Calculations with PET-MAD-S 1.6 in UPET are used to locate the pressure at which the mean nearest-neighbour distance of TiSnPb2S6 (Amm2) reaches 2.4110 Å to within 0.0008 Å. Runs are limited to 0, 1, 2 and 4 GPa, and no intermediate settings are available.

The initial calculation at 0 GPa yields 2.4206 Å. So far the value is too high. It is known that pressure usually brings the atoms closer together. The search therefore moves to 2 GPa, which gives 2.4093 Å.

With the target between the values at 0 GPa and 2 GPa, the next setting is 1 GPa, lying between them. The result is 2.4132 Å. None of the available settings gives a result within the tolerance of the target value. The target, 2.4110 Å, lies between the results for 1 GPa and 2 GPa, which are adjacent settings. The closest result is 2.4093 Å, for 2 GPa, and a straight line between the two results meets the target at about 1.6 GPa.